We have 12 crystals of space group P3m1 that contain nitrogen and want one whose elastic constant C12 is 152.20 GPa, give or take 5.00 GPa. The elastic constant C12 is calculated with PBE in the unnamed plane-wave code, one candidate at a time. For each candidate, the volume per atom is known from calculations done before. The values are:

| candidate | volume per atom (Å³) |
|---|---|
| NbMo3C2N2 | 10.51 |
| Ga3InN4 | 12.79 |
| Ga5In3N8 | 13.33 |
| Ga2PN | 16.13 |
| ScInN2 | 15.25 |
| AlBAsN | 12.59 |
| HfNbCrN3 | 10.61 |
| ZrNbCN | 11.71 |
| ScAl3Ga2N6 | 11.65 |
| Sc2GaN3 | 13.55 |
| ScGaN2 | 13.18 |
| YScAlN3 | 11.55 |

Previous calculations on crystals of space group P3m1 that contain nitrogen show a pattern: where the volume per atom is larger, the elastic constant C12 is mostly lower. This steers our choice.

We began with NbMo3C2N2, whose elastic constant C12 comes out at 189.41 GPa.

To bring the value down to the target, we chose a crystal with a larger volume per atom, namely ZrNbCN at 11.71 Å³. The result is 155.19 GPa.

This is the one we were looking for, found after two runs.